# Finding a desired shear modulus among crystals of two elements

We search 10 crystals of two elements for a shear modulus of 29.5 GPa. The tolerance is 4.0 GPa. Candidates are calculated one after the other with PET-OMat-S in UPET.

The mean nearest-neighbour distance of the candidates, from earlier calculations, is listed below.

| candidate | structure | mean nearest-neighbour distance (Å) |
|---|---|---|
| ThRu2 | cubic Laves | 2.87 |
| Al5Ru | R-3c | 2.73 |
| Ta6W | Fmmm | 2.82 |
| CoAg3 | Cu3Au type | 2.85 |
| TmN | rock salt | 2.41 |
| MnS | rock salt | 2.49 |
| PtRu5 | Pmmm | 2.66 |
| Cu2Ir | CdI2 type | 2.58 |
| Hf2Ag | Cmmm | 3.01 |
| NiSi | Pnma | 2.29 |

In earlier results for crystals of two elements, a lower shear modulus mostly comes with a larger mean nearest-neighbour distance. Candidates are chosen with this in mind.

A first calculation, for PtRu5, gives 170.0 GPa. Too high, so a crystal with a larger mean nearest-neighbour distance is tried: Hf2Ag, at 3.01 Å, which gives 28.4 GPa. This crystal is the one sought, and the search stops.